**Finding the thickness of a film with (0001) faces that gives MgSnO3 (R-3) a target electron affinity**

Which thickness of a film with (0001) faces brings the electron affinity of MgSnO3 (R-3) to 3.049 eV, within 0.030 eV? The answer is sought with BLYP+D3(BJ) in SIESTA 5.4.2. Each crystal structure had been relaxed with PBE beforehand. Calculations are available only at the following settings: 4.8, 9.5, 14.3 and 19 Å.

Starting at 4.8 Å, the run gives 2.246 eV. The opening run took the outermost setting and fell short of the target. This leaves a single direction open. Moving to 14.3 Å gives 3.047 eV. Here the result meets the tolerance, and the search ends.